For ZnSiO3 (R-3), we search for the share of Si replaced by Sn that gives a maximum gap near the Fermi level of 4.65 eV within 0.04 eV. The runs use AK13 in VASP 6.6.1. All geometries had been optimized with HSE06 before this work. Calculations are available only at 0, 7.14, 12.5 and 25 %.

The search begins at 0 %, with a result of 5.06 eV.
The search began at an end of the available settings. That result exceeds the target. The next candidate is 7.14 %, on the only side left. It yields 4.68 eV.
It matches the target of 4.65 eV within the tolerance. No further runs are needed.